Worked exercise: using LDA in VASP 6.6.1, determine the number of layers for which the ionisation energy of GeBiTe3 (P-31m) equals 5.156 eV to within 0.010 eV. It should be borne in mind that the atomic positions and cell shapes come from a prior relaxation with r2SCAN+D3(BJ). The settings at which a run can be made are 1, 2, 3 and 4 layers, and none besides.

The opening run is made at 1 layer, and it returns 5.477 eV.
The opening run, at an extreme setting, gave too high a value. That leaves settings on a single side. Next is 2 layers, with a result of 5.262 eV.
Not far enough yet, although the direction is right. A run further on, at 3 layers, returns 5.197 eV.
The last step went the right way but not far enough, so we go further, to 4 layers. This gives 5.160 eV.
This lies within the tolerance, so we are finished after four runs.